Screening crystals of space group R3m that contain selenium for a given minimum direct gap

Which of 8 crystals of space group R3m that contain selenium has a minimum direct gap of 1.72 eV, within 0.04 eV? We calculate the minimum direct gap for one candidate at a time with GLLB-SC in GPAW. The structures used here come from a prior relaxation with r2SCAN+D3(BJ).

The mean atomic mass is already known for each candidate and is listed below.

| candidate | mean atomic mass (u) |
|---|---|
| Ga2SeS | 63 |
| InSbTe2Se | 114 |
| HgSnSe2 | 119 |
| HgPbSe2 | 141 |
| InSe | 97 |
| GaInSe2 | 86 |
| GaSe | 74 |
| BiSbTeSe2 | 123 |

Earlier work on crystals of space group R3m that contain selenium suggests a helpful rule for them: where the mean atomic mass is higher, the minimum direct gap is mostly smaller. This guides the choice.

The search opens with GaInSe2, and its minimum direct gap is 1.09 eV. That is too low, so we turn to a crystal with a lower mean atomic mass: Ga2SeS, whose mean atomic mass is 63 u. It gives 2.24 eV. The last two results, joined by a straight line, suggest a mean atomic mass of about 73 u. The closest remaining match is GaSe, with 74 u, giving 1.75 eV. So this crystal is the one sought, found in three runs.